### Which strain along [100] under uniaxial stress gives CrFeB8 (P2/m) the uniaxial stress we want?

At which strain along [100] under uniaxial stress does the uniaxial stress of CrFeB8 (P2/m) reach 12.882 GPa, within 1.000 GPa? I answer this with PBEsol calculations in VASP 6.6.1. I can only run the calculations at -3, -1.5, +1.5 and +3 %, so the answer must be picked from these settings.

My first run, at −1.5 %, gives −7.553 GPa. With the value too low, I look at what we know: more stretching needs more tensile stress. This points me to +1.5 %, and that run gives 7.057 GPa. According to a linear estimate from the last two runs, about +2.7 % should hit the target. The nearest available choice is +3 %. It yields 13.504 GPa. That is within the tolerance, which ends the search.